## Finding the biaxial strain in the (001) plane at which ScTaO4 (Cmc2_1) reaches a wanted minimum direct gap

We look for the biaxial strain in the (001) plane at which ScTaO4 (Cmc2_1) has a minimum direct gap of 3.319 eV (to within 0.030 eV), using PBEsol in VASP 6.6.1. Runs can be performed at 0, +1, +2 and +3 %, but not at any intermediate setting.

We start at 0 %, which gives 3.401 eV.

Starting from an extreme setting, the first result came out too high. This leaves the settings on one side only, and the next run, with +1 %, yields 3.256 eV.

Between the neighbouring settings 0 % and +1 % the result passes through 3.319 eV, yet neither run falls within the tolerance. Of the two, +1 % is closer, giving 3.256 eV. Interpolating linearly, we expect the target at roughly +0.6 %.